Which of the films that contain gallium has the wanted ionisation energy

This search looks among 10 films that contain gallium for an ionisation energy of 4.738 eV, within 0.050 eV, calculating one candidate at a time with PBEsol in VASP 6.6.1. From earlier calculations, the mean nearest-neighbour distance is known for every candidate:

| candidate | crystal structure | film | mean nearest-neighbour distance (Å) |
|---|---|---|---|
| AlGaS3(010) | Cc | 6.4 Å | 2.234 |
| Ga2PN(100) | Pmn2_1 | 3.5 Å | 1.946 |
| GaSb(10-10) | – | 11 Å, Sb at the surface | 2.619 |
| Ga5As3P2(100) | Imm2 | 5.9 Å | 2.376 |
| GaIn4As4P(100) | I-4m2 | 6.3 Å | 2.557 |
| GaN(110) | zinc blende | 7.9 Å | 1.900 |
| Ga3AsN2(100) | Imm2 | 6.9 Å | 1.984 |
| ScAl2Ga3N6(10-10) | P31m | 14.5 Å | 1.895 |
| Al4GaSb5(010) | Imm2 | 10.9 Å | 2.655 |
| GaAlAs2(11-20) | – | 8 Å, As at the surface | 2.438 |

Guiding the choice here is a trend from earlier results for films that contain gallium, in which a larger mean nearest-neighbour distance mostly comes with a lower ionisation energy.

The search begins with GaAlAs2(11-20), which gives 5.210 eV. Al4GaSb5(010) follows, as its mean nearest-neighbour distance of 2.655 Å is larger and the last result was too high. The result is 4.769 eV. That value lies within the tolerance, and the search among crystals ends here after two runs.